Target: a volume per atom of 14.67 Å³ for YN (rock salt), within 0.03 Å³. The setting varied is uniaxial strain along z, and the volume per atom is calculated with PBE using the unnamed plane-wave code. Runs are available only at -3, -0.5, 0 and +2 %.

The first run, at 0 %, gives 14.76 Å³.

The value so far is too high. Since stretching a crystal usually gives it more volume, the next run moves to -0.5 %, which gives 14.68 Å³.

That is within tolerance of the target, so the search stops here.